Target: a mean nearest-neighbour distance of 2.1528 Å for NaRhO2 (R-3m), within 0.0006 Å. Parameter: biaxial strain in the (11-20) plane. Method: PBEsol in Quantum ESPRESSO. Runs are limited to 0, +1, +2 and +3 %.

Run 1 at 0 % gives 2.1416 Å. The current result is too low. Since stretching a crystal usually moves its atoms apart, the next run uses +2 %, on the side this indicates. It gives 2.1490 Å. A straight line through the last two runs reaches the target at about +3.0 %. The nearest available setting is +3 %, which gives 2.1529 Å. This meets the target of 2.1528 Å within the tolerance, and the search stops here.

A complete list of the runs, in order of execution, follows.

| strain (%) | mean nearest-neighbour distance (Å) |
|---|---|
| 0 | 2.1416 |
| 2 | 2.1490 |
| 3 | 2.1529 |